# Finding the strain along [110] under uniaxial stress that gives AlN (rock salt) the wanted volume per atom

At which strain along [110] under uniaxial stress does the volume per atom of AlN (rock salt) reach 8.177 Å³, within 0.009 Å³? To answer this, we ran PBEsol calculations in Quantum ESPRESSO 7.5. Keep in mind that results exist only at -3, -2, -1 and 0 %.

We start at 0 %, which gives 8.297 Å³.
So far the result is too high. We know that stretching a crystal usually gives it more volume, so the search moves to -1 %. That run gives 8.240 Å³.
A straight line through the last two runs reaches the target at about -2.1 %. The nearest available setting is -2 %, which gives 8.183 Å³.
It is within the tolerance, so the search is done after three runs.

All runs mentioned so far are collected below, in the order they were carried out.

| strain (%) | volume per atom (Å³) |
|---|---|
| 0 | 8.297 |
| -1 | 8.240 |
| -2 | 8.183 |